The aim is to find the strain along [100] under uniaxial stress for which GaCuSe2 (I-42d) has a volume per atom of 21.768 Å³, to within 0.009 Å³. Calculations with r2SCAN, carried out in the unnamed plane-wave code, serve this purpose. Calculations can be performed only at the following settings: -1.6, -0.8, 0, +0.8 and +1.6 %.

An initial calculation at 0 % yields 21.813 Å³. The result so far is too high. The relation that stretching a crystal usually gives it more volume determines the side on which the search continues, and the calculation at -1.6 % yields 21.721 Å³. A straight line fitted to the last two values meets the target at approximately -0.78 %. The run at -0.8 %, the setting closest to this estimate, returns 21.767 Å³. The result is therefore close enough to the target of 21.768 Å³, and the search ends after three runs.